At which biaxial strain in the (0001) plane the in-plane stress of AlN (wurtzite) comes to 6.7 GPa, within 0.8 GPa, is settled here by calculations with PBEsol in VASP. Only the settings -2, -1, +1 and +2 % were available for the runs.

With +2 % as the first setting, the result is 8.3 GPa.

It is known that more stretching needs more tensile stress. With the present value too high, the next run therefore uses +1 %, which yields 4.4 GPa. No setting reaches the target. The neighbouring settings +1 % and +2 % give results on either side of 6.7 GPa, but neither lies within the tolerance. The closer of the two is +2 %, with 8.3 GPa. A straight line between the two results reaches the target at about +1.6 %.